Among 10 films with (11-20) faces, we want one with a surface energy of 0.09 J/m², give or take 0.02 J/m². The calculations use PBE in VASP 6.6.1 and treat one candidate per run. For each candidate, the mean nearest-neighbour distance is already available from earlier calculations. The values are as follows.

| candidate | crystal structure | film | mean nearest-neighbour distance (Å) |
|---|---|---|---|
| Mn2BiSb(11-20) | P-6m2 | 4.2 Å | 2.679 |
| AlP(11-20) | wurtzite | 7.8 Å | 2.336 |
| Cd3TeSe2(11-20) | P3m1 | 4.5 Å | 2.641 |
| AlInAsP(11-20) | R3m | 6.2 Å | 2.452 |
| Hg(11-20) | P6/mmm | 11.2 Å | 3.286 |
| Cd2SeS(11-20) | R-3m | 6.0 Å | 2.736 |
| KNaCl2(11-20) | R-3m | 4.3 Å | 2.747 |
| CoAgAs2(11-20) | P-3m1 | 3.8 Å | 2.374 |
| GaInSbP(11-20) | R3m | 6.4 Å | 2.537 |
| GeSn2Pb(11-20) | P3m1 | 6.9 Å | 2.910 |

In earlier results for films with (11-20) faces, the surface energy has mostly been lower where the mean nearest-neighbour distance is larger, so the mean nearest-neighbour distance serves as a guide for picking candidates. We start with CoAgAs2(11-20), which gives 0.51 J/m². That is too high, so the next candidate has a larger mean nearest-neighbour distance: GeSn2Pb(11-20), with 2.910 Å. It gives 0.23 J/m². Fitting a straight line to the last two results places the target at a mean nearest-neighbour distance of about 3.178 Å. Hg(11-20), at 3.286 Å, is the closest of those left, and its result is 0.10 J/m². That settles it after three runs: this crystal is the one we were looking for.